What we set out to find was the biaxial strain in the (010) plane that brought the minimum direct gap of Al2GaInO6 (Cm) to 2.86 eV within 0.03 eV, using PBE calculations in CP2K. Before any of this, the crystal structures had been relaxed with PBEsol. Only the settings 0, +1.5, +3 and +4.5 % are admissible for the calculations.

The first run, at +3 %, gave 2.55 eV. Since the result was too low and one run said nothing about the direction, the next run went at +1.5 %. It came out at 2.72 eV.

We drew a straight line through the last two points, which hit the target near +0.3 %. We ran at 0 %, the closest setting we had, and got 2.85 eV. So we had hit the target within the tolerance and stopped.